Among 11 crystals of three elements, the search looks for one whose density comes to 8.37 g/cm³, give or take 0.30 g/cm³, calculating candidates one by one with r2SCAN in GPAW 26.7.0.

The mean atomic mass of all candidates is already available and is shown below.

| candidate | structure | mean atomic mass (u) |
|---|---|---|
| Al4CuIr | P4/mmm | 60.6 |
| Ba2TeS | R-3m | 108.6 |
| TiInNi2 | Heusler | 70.0 |
| RbLiS | P6_3/mmc | 41.5 |
| ZrCuSi2 | P4/nmm | 52.7 |
| CaMg2As2 | P-3m1 | 47.7 |
| LiMg2Pd | Heusler | 40.5 |
| Ta6WC7 | C2/m | 96.7 |
| Cr5W2N7 | P-6m2 | 51.8 |
| MnGa2O4 | spinel | 36.9 |
| WMo3Si8 | C2/m | 58.0 |

For crystals of three elements, previous calculations show that those with a higher mean atomic mass usually also have a higher density, and the search makes use of this trend.

First in line is LiMg2Pd, with a calculated density of 4.00 g/cm³.

The value lies below the target. A higher mean atomic mass is needed, and TiInNi2, with 70.0 u, gives 8.34 g/cm³.

The result sits close enough to the target to settle the matter, and the search ends with this crystal after two runs.